It was to be found which of 13 crystals with the half-Heusler structure reaches an effective electron mass of 0.538 mₑ, within 0.040 mₑ. For this, the candidates were calculated one at a time with PBEsol, using the unnamed plane-wave code. From earlier calculations, the following values of minimum direct gap are available for the candidates:

| candidate | minimum direct gap (eV) |
|---|---|
| HfNiSi | 1.11 |
| HfRhP | 0.98 |
| TaIrGe | 1.61 |
| LiCuS | 0.95 |
| HfNF | 4.12 |
| HfNiGe | 1.22 |
| ScPtSb | 0.87 |
| LaNiBi | 0.79 |
| TiNiSi | 1.29 |
| TiCoSb | 1.81 |
| ThPdSn | 0.43 |
| HfRhBi | 0.30 |
| YPtSb | 0.35 |

Among crystals with the half-Heusler structure, earlier results indicate that the effective electron mass is mostly larger where the minimum direct gap is larger. This served as a guide in the search.

For YPtSb, the first candidate, the effective electron mass came out as 0.048 mₑ. Too low, so the search moved to a larger minimum direct gap, choosing HfNiGe at 1.22 eV. It gave 0.619 mₑ. A linear estimate from the last two results places the target at a minimum direct gap of about 1.10 eV. The nearest remaining candidate is HfNiSi, at 1.11 eV, which gave 0.614 mₑ. To bring the result down, HfRhP was taken next, as its minimum direct gap of 0.98 eV is smaller. It gave 0.555 mₑ. This agrees with the target of 0.538 mₑ within the tolerance, and the search was concluded with this crystal. In total, four runs were made.